Target work function in sheets that contain titanium

The aim is to find which of 12 sheets that contain titanium has a work function of 5.11 eV, within 0.04 eV. The work function is calculated for one candidate at a time with rev-vdW-DF2 in VASP. For each candidate, the mean nearest-neighbour distance from earlier calculations is given below.

<table>
<tr><th>candidate</th><th>form</th><th>mean nearest-neighbour distance (Å)</th></tr>
<tr><td>Ti2MoSn2Se10</td><td>single layer</td><td>2.5758</td></tr>
<tr><td>Zr2TiWSe8</td><td>2 layers</td><td>2.5870</td></tr>
<tr><td>TiCrTe4</td><td>2 layers</td><td>2.7122</td></tr>
<tr><td>Hf2TiSe6</td><td>2 layers</td><td>2.6130</td></tr>
<tr><td>TiCl3</td><td>single layer</td><td>2.4136</td></tr>
<tr><td>TiFeCl6</td><td>single layer</td><td>2.3737</td></tr>
<tr><td>TiSe2</td><td>parallel, Se over Ti</td><td>2.5544</td></tr>
<tr><td>TiCrS4</td><td>2 layers</td><td>2.3549</td></tr>
<tr><td>TiS2</td><td>single layer</td><td>2.4393</td></tr>
<tr><td>TiSeS</td><td>single layer</td><td>2.4594</td></tr>
<tr><td>Ti2W2Te7S</td><td>single layer</td><td>2.6637</td></tr>
<tr><td>TiTe2</td><td>3 layers</td><td>2.7669</td></tr>
</table>

The candidates are sheets that contain titanium. For such sheets that contain titanium, earlier results link a larger mean nearest-neighbour distance with a smaller work function in most cases. The choice relies on this link.

For the first candidate, TiCl3, the work function comes out as 5.36 eV.

The value exceeds the target, so the search moves to a larger mean nearest-neighbour distance. TiSe2, at 2.5544 Å, gives 5.52 eV.

The result for TiSe2 moved away from the target, against the rule of thumb, so mean nearest-neighbour distance alone does not decide the outcome. The search continues. To bring the value down, TiCrTe4 is calculated next, with a larger mean nearest-neighbour distance of 2.7122 Å. It yields 5.13 eV.

This crystal is the one that was looked for, and the search ends here.